This memo tracks a search: for ScAs (rock salt), what biaxial strain in the (001) plane brings the in-plane stress to 4.018 GPa within 0.400 GPa? Each run uses PBE in VASP. Keep in mind that the calculations can only be done at -2, -1, +1 and +2 %.

At +1 %, the first result is 1.990 GPa. So far the result is too low. We know that more stretching needs more tensile stress, so that points to +2 % as the next setting. It gives 3.740 GPa. Good enough: it is inside the tolerance band around 4.018 GPa, so no further runs are needed.